For CaLaTi2O6 (Fm-3m), the change in volume per atom depends on the pressure. This search finds the pressure that gives a change in volume per atom of -0.8 %, within 0.1 %. The calculations are done with PBE+U+SOC in the unnamed plane-wave code. The available settings are limited to 1.5, 3, 4.5 and 6 GPa.

At 3 GPa, the first run gives -1.6 %. This value is too low. A single run does not show which direction raises it. A second run is therefore made at 4.5 GPa. It gives -2.4 %. The linear estimate through the two latest points is 1.5 GPa. Rounded to an available setting, this is 1.5 GPa. The calculation there gives -0.8 %. This value lies within the tolerance. The search is complete after three runs.